Biaxial strain in its plane needed for a given minimum direct gap in Bi3SbTe6 (single layer)

Which biaxial strain in its plane gives Bi3SbTe6 (single layer) a minimum direct gap of 1.087 eV, to within 0.005 eV? PBEsol runs in GPAW 26.7.0 settle this. Only the settings -2.4, -1.2, 0, +1.2 and +2.4 % are available for runs.

The search starts at 0 %, which gives 1.110 eV. The result exceeds the target. A second run, at -2.4 %, shows the direction and gives 1.149 eV.

The last two runs give a linear estimate of about +1.4 %. At +1.2 %, the nearest available setting, the result is 1.085 eV. The target is met at +1.2 % (1.085 eV) after three runs.